# Selection by band gap among crystals of space group Cm

The band gap of 9 crystals of space group Cm is calculated one candidate at a time, with LDA in Quantum ESPRESSO 7.5, until one comes within 0.08 eV of 0.51 eV. Before these calculations, the structures had been relaxed with PBEsol.

For each candidate, the mean atomic mass is known in advance. The values are:

```json
[
  {"candidate": "CdHg2S3", "mean atomic mass (u)": 102},
  {"candidate": "Cu2TeS", "mean atomic mass (u)": 72},
  {"candidate": "YAs3O8", "mean atomic mass (u)": 37},
  {"candidate": "CdHg2Te3", "mean atomic mass (u)": 149},
  {"candidate": "Sc2AlInN4", "mean atomic mass (u)": 36},
  {"candidate": "LiInMoO4", "mean atomic mass (u)": 40},
  {"candidate": "ScAlInN3", "mean atomic mass (u)": 38},
  {"candidate": "CdHg2Se3", "mean atomic mass (u)": 125},
  {"candidate": "Zn4Te3S", "mean atomic mass (u)": 85}
]
```

Among crystals of space group Cm, earlier calculations indicate that those with a higher mean atomic mass generally have a smaller band gap, and the selection was made on this basis.

1. Starting with LiInMoO4, the calculated value is 2.40 eV.
2. The value exceeds the target. The next candidate therefore has a higher mean atomic mass: CdHg2Te3, at 149 u, which gives 0.00 eV.
3. The straight line through the two latest results indicates a mean atomic mass of about 126 u. Among those left, CdHg2Se3, at 125 u, is nearest. It yields 0.00 eV.
4. To raise the result, a candidate with a lower mean atomic mass is selected: Zn4Te3S (85 u), giving 0.52 eV.

This crystal is therefore the one sought.